### Screening of films with (110) faces for a specified ionisation energy

Among 16 films with (110) faces, a crystal with an ionisation energy of 4.5 eV, within 0.1 eV, was sought by calculating the ionisation energy of one candidate after another with PBEsol in Quantum ESPRESSO.

Values of the band gap from earlier calculations are available for all candidates and are given in the table.

\begin{tabular}{lrrr}
\hline
candidate & crystal structure & film & band gap (eV) \\
\hline
Ge(110) & diamond & 4.0 Å, H-capped & 1.76 \\
BaO(110) & rock salt & 9.8 Å & 1.44 \\
Ba2YNbO6(110) & Fm-3m & 11.9 Å & 2.60 \\
SnS(110) & Pnma & 3.8 Å & 0.86 \\
Al5B2N7(110) & – & 11 Å, B at the surface & 1.21 \\
KTi2AlO6(110) & Amm2 & 6.4 Å & 0.59 \\
InN(110) & zinc blende & 7.0 Å & 0.66 \\
CuBS2(110) & I-42d & 5.3 Å & 1.09 \\
BN(110) & zinc blende & 8.9 Å & 2.23 \\
TiO2(110) & I4\_1/amd & 5.3 Å & 2.88 \\
MgSe(110) & zinc blende & 8.4 Å & 2.79 \\
Cu5Cl3F2(110) & – & 9 Å, F at the surface & 0.70 \\
Ga2InAs3(110) & Cmc2\_1 & 12.0 Å & 0.92 \\
Na3Li3I2Cl4(110) & P2/m & 3.5 Å & 3.79 \\
InSb(110) & zinc blende & 11.6 Å & 0.56 \\
Ga5As2P3(110) & – & 10 Å, As at the surface & 0.72 \\
\hline
\end{tabular}

In earlier results for films with (110) faces, the band gap and the ionisation energy mostly rise together, and this relation guided which candidate came next. Starting with Ga5As2P3(110), the calculation gives an ionisation energy of 5.0 eV. Since the value exceeds the target, the next candidate is InSb(110), whose band gap is smaller at 0.56 eV. Its result is 4.5 eV. Its result meets the target of 4.5 eV within the tolerance, which identifies it as the crystal sought.